# Screening crystals of space group I4/mmm by transverse speed of sound

The target is a transverse speed of sound of 2.193 km/s, within 0.100 km/s, among 14 crystals of space group I4/mmm. Each candidate's transverse speed of sound is calculated in turn with PET-MAD-S 1.6 in UPET 0.3.1.

The candidates and their known mean atomic masses are as follows.

```
candidate   mean atomic mass (u)
TaPd8                        115
WSi2                          80
SnPb4Te5                     159
Zr3CN2                        52
RbI3                         117
NaLi2Si                       16
K2Na3Br5                      55
LiHfGe                        86
Nb2Ru                         96
Zn2CdBr4F2                    67
HfTi2CN2                      52
Zr2N2O                        45
ZnCdSn6Te8                   119
Nb4CN2                        59
```

Earlier results for crystals of space group I4/mmm point to a rule that holds for most of them: a higher mean atomic mass goes with a lower transverse speed of sound. The candidates were picked on that basis.

For RbI3, the first candidate, the result is 0.973 km/s. The value is too low, so a lower mean atomic mass is needed. WSi2, at 80 u, gives 4.213 km/s. The last two results give a linear estimate of about 103 u for the mean atomic mass. Among the remaining candidates, Nb2Ru is nearest at 96 u. It gives 2.753 km/s. A linear estimate through the last two results puts the mean atomic mass at about 102 u. The nearest remaining crystal, TaPd8 at 115 u, gives 2.208 km/s. That meets the target of 2.193 km/s, and the search stops after four runs.